Goal: find, among 13 crystals of space group Pmmn, one with a volume per atom of 11.82 Å³ (±0.30 Å³). Each candidate is calculated in turn with PBE+U in VASP 6.6.1.

Each candidate's mean atomic mass is known in advance:

| candidate | mean atomic mass (u) |
|---|---|
| Gd3Au6Si2Sn3 | 147.56 |
| SrVMn2O7 | 32.77 |
| KNb2VO8 | 33.65 |
| KVCrO4 | 29.43 |
| BaTi2Cr2O9 | 34.36 |
| SrTi2Cr2O9 | 30.81 |
| CsRbCr2F8 | 39.53 |
| LiCrPd2O4 | 41.97 |
| Na3V4O8 | 26.72 |
| BaCrNiO4 | 44.57 |
| EuY3Pd4Ge4 | 94.57 |
| CaFeCoO4 | 31.26 |
| CaTi2Cr2O9 | 27.41 |

Among crystals of space group Pmmn, those with a higher mean atomic mass have mostly had a larger volume per atom in earlier results. That guides which candidate to try.

First up: CaTi2Cr2O9, giving 12.77 Å³. Since the value is too high, the next candidate is Na3V4O8, whose mean atomic mass is lower (26.72 u). Result: 11.78 Å³. This crystal fits, so the search stops.